At what pressure does the minimum direct gap of Sc2Sb2Te3Se3 (Pm) reach 0.40 eV, to within 0.01 eV? We answer this with calculations using LDA in GPAW. Before these calculations were made, each structure was relaxed using r2SCAN+D3(BJ). Runs are available at 0, 1, 2 and 4 GPa only, so the answer must be sought among these settings.

Starting at 0 GPa, the result is 0.51 eV. The opening run, at an extreme setting, gave too high a value. That leaves settings on a single side. Next is 2 GPa, with a result of 0.45 eV. A straight line through the last two runs reaches the target at about 3.7 GPa. The nearest available setting is 4 GPa, which gives 0.40 eV. We are within the tolerance, so the search is complete.